### The biaxial strain in the (001) plane needed for a given minimum direct gap of ZrHf2TiO8 (I-42m)

To find the biaxial strain in the (001) plane at which ZrHf2TiO8 (I-42m) has a minimum direct gap of 3.29 eV within 0.01 eV, runs at several settings are calculated with PBE in VASP 6.6.1. Calculations are available only at 0, +1, +2 and +3 %.

The search begins at 0 %, which gives 3.45 eV. At the first setting, which lies at the edge of the range, the value was too high. The search continues on the only side left, with +1 %, and the result is 3.38 eV. The last two runs, joined by a straight line, point to about +2.3 %. The nearest setting on offer is +2 %. It gives 3.30 eV. That is close enough to the target of 3.29 eV, and the search stops here.